For 9 crystals of space group R3m, the maximum zone-centre phonon frequency without LO shift is calculated successively with PBE in VASP 6.6.1 until one is found with a value of 328.93 cm⁻¹, within 10.00 cm⁻¹. The table below lists the volume per atom of every candidate, taken from earlier calculations.

```
candidate    volume per atom (Å³)
Ga2In3Sb4As                  32.5
CsRbICl                      48.1
In2O3                        14.0
BaSrSO                       24.9
AlGa2In2As5                  26.0
NaPSeS                       20.5
AlInP2                       23.5
SrHfO3                       14.2
Zn3Cd2TeS4                   24.2
```

For crystals of space group R3m, the maximum zone-centre phonon frequency without LO shift has been found in most cases to decrease as the volume per atom increases, which informs the selection of the next candidate. The first calculation concerns CsRbICl and yields a maximum zone-centre phonon frequency without LO shift of 100.77 cm⁻¹. This result is too low, so a crystal with a smaller volume per atom is taken next: Ga2In3Sb4As, whose volume per atom is 32.5 Å³. It gives 221.64 cm⁻¹. Joining the last two results by a straight line indicates a volume per atom of roughly 18.7 Å³ for the target. The nearest remaining candidate is NaPSeS (20.5 Å³), which gives 335.40 cm⁻¹. The value lies within the tolerance of the target, and the crystal sought has been identified after three runs.